# Screening crystals that contain nitrogen by band gap

Which of these 10 crystals that contain nitrogen has a band gap of 3.007 eV, within 0.090 eV? I calculate the band gap one candidate at a time, with rev-vdW-DF2 in VASP.

The mean nearest-neighbour distance of every candidate is already known from earlier calculations. I list them here.

\begin{tabular}{lrr}
\hline
candidate & structure & mean nearest-neighbour distance (Å) \\
\hline
GaInBN3 & Cmcm & 1.707 \\
AlB3P2N2 & P-6m2 & 1.767 \\
GaBN2 & P-62m & 1.565 \\
Al2Ga3As2N3 & R3m & 2.030 \\
Al3B5N8 & C2 & 1.538 \\
AlGa3SbN3 & P3m1 & 2.037 \\
AlBN2 & Cmm2 & 1.539 \\
GaB3PN3 & Pmm2 & 1.553 \\
Hf2InN & P6\_3/mmc & 2.449 \\
AlB4SbN4 & Cm & 1.551 \\
\hline
\end{tabular}

I rely on a trend seen in earlier results for crystals that contain nitrogen: a larger mean nearest-neighbour distance usually means a smaller band gap. I begin with AlB3P2N2 and get a band gap of 0.669 eV. That is below the target. Next is Al3B5N8, with a smaller mean nearest-neighbour distance of 1.538 Å. Result: 2.990 eV. Al3B5N8 reaches 2.990 eV, close enough to 3.007 eV, after two runs.